The aim is to find the biaxial strain in the (001) plane at which MgTi2O4 (spinel) has a volume per atom of 10.56 Å³, within 0.01 Å³. Each run is a PBEsol calculation in VASP 6.6.1. A run can be set up at -2.4, -1.6, -0.8 and 0 %, but not at any other setting.

The first setting is 0 %, and it gives 10.70 Å³. The current result is too high, and stretching a crystal usually gives it more volume. The search therefore continues with -1.6 %, which gives 10.56 Å³. That meets the target within the tolerance, so the search finishes with two runs.